The aim is to identify, among 8 crystals of space group Pm-3m, one whose Debye temperature equals 441.2 K within 9.0 K. Each candidate is calculated separately in SevenNet using SevenNet-l3i5. The following table lists the candidates together with their mean atomic mass, which is already known.

```
candidate	mean atomic mass (u)
ZnCu3O4	40
Sr3MgO	61
Sc3CuO	43
Zn3CuO4	40
Sr3PbO	97
Ca3PbO	69
Ba3PbO	127
MgSc3O	35
```

The search is guided by earlier results for crystals of space group Pm-3m: in these, a higher mean atomic mass is mostly accompanied by a lower Debye temperature.

The search begins with Ba3PbO, for which the calculated Debye temperature is 164.1 K. Too low. The search turns to Sc3CuO, whose mean atomic mass of 43 u is lower, and finds 406.1 K. This lies below the target. With its lower mean atomic mass of 35 u, MgSc3O is calculated next and gives 433.1 K. With this result inside the tolerance, the crystal sought has been found after three runs.